The task is to find the biaxial strain in the (001) plane at which Cs3La3Si2I4 (Cc) has a mean nearest-neighbour distance of 3.2346 Å, within 0.0006 Å, using PET-MAD-S 1.6 calculations in UPET 0.3.1. Not every setting is open to calculation. Runs can be carried out at -0.5, 0, +0.5 and +1 % only.

The first run, at 0 %, gives 3.2291 Å.

It is well established that stretching a crystal usually moves its atoms apart. Given that the current value is too low, +0.5 % is the natural next choice, and it yields 3.2342 Å. This lands close enough to the target of 3.2346 Å, and the search stops there.